Runs with HSE06@PBE in GPAW are used to find the thickness of a hydrogen-capped film with (001) faces at which Si (diamond) reaches an ionisation energy of 5.18 eV. A deviation of up to 0.03 eV is accepted. Structure relaxation was done separately, with PBEsol. The runs are limited to 5.4, 10.9, 16.3 and 21.7 Å.

At 21.7 Å, the first run yields 5.11 eV. The first run at an extreme setting gave a value that was too low. This leaves settings on one side only. We therefore try 10.9 Å. The result is 5.35 eV. The target lies between the results at 10.9 Å and 21.7 Å. The next run is at 16.3 Å, between the two. It gives 5.19 eV. The result lies within the tolerance. No further runs are needed.